At what biaxial strain in the (001) plane does the strain normal to the plane of Si2GeSnO8 (P1) come to -0.46 %, within 0.05 %? To answer this, we ran calculations with PBEsol in VASP at a sequence of settings. The set of settings we were able to run comprises -2.4, -1.2, +1.2 and +2.4 % and nothing else.

At +1.2 %, the first calculation returned -0.23 %. The value obtained so far was too high, and since a crystal that is stretched in a plane usually gets thinner across it, the search moved to +2.4 %, which gave -0.44 %. That is close enough to the target of -0.46 %, and no further runs were needed.